The band gap of crystals of space group P1: selection of a crystal with the wanted value

Which of 14 crystals of space group P1 has a band gap of 3.660 eV, within 0.100 eV? Candidates are calculated one after another with r2SCAN in the unnamed plane-wave code.

The table below lists the mean nearest-neighbour distance of every candidate, as obtained in earlier calculations.

| candidate | mean nearest-neighbour distance (Å) |
|---|---|
| Al4Ga4Si3GeO20 | 1.729 |
| GeSn2TeSe3 | 2.715 |
| AlGa10InAs2P10 | 2.321 |
| Zn2HgSe3 | 2.475 |
| Al3Ga2InAs6 | 2.465 |
| AlInSiGeO7 | 1.727 |
| Zn2HgS3 | 2.356 |
| Ga3In2AsN4 | 2.050 |
| AlGaIn2AsP3 | 2.427 |
| GaAg2BTeSe3 | 2.296 |
| SiGeSnO6 | 1.695 |
| Zn2HgTe3 | 2.679 |
| In4Se5S | 2.558 |
| Al2Ga4As3P3 | 2.388 |

The choice is guided by a trend seen in earlier results for crystals of space group P1: as the mean nearest-neighbour distance rises, the band gap mostly falls.

First, Zn2HgSe3 is calculated. Its band gap is 0.653 eV. Too low. A smaller mean nearest-neighbour distance is chosen next, that of AlInSiGeO7 (1.727 Å), which yields 3.756 eV. This matches 3.660 eV within the tolerance, so the search is concluded with this crystal.